The question is which strain along [11-20] under uniaxial stress brings the uniaxial stress of SiTe2 (CdI2 type) to 0.355 GPa, within 0.100 GPa. It is answered with r2SCAN+D3(BJ) in VASP. The data set covers -2, -1, +1 and +2 % and no other settings.

Run 1 is at -2 %. The result is -1.161 GPa. Because more stretching needs more tensile stress, a value that is too low calls for a move to -1 %. The run with -1 % gives -0.502 GPa. The last two runs give a linear estimate of about +0.3 %. The next run is at +1 %, the nearest available setting. It gives 0.414 GPa. This is within the tolerance. The search ends here.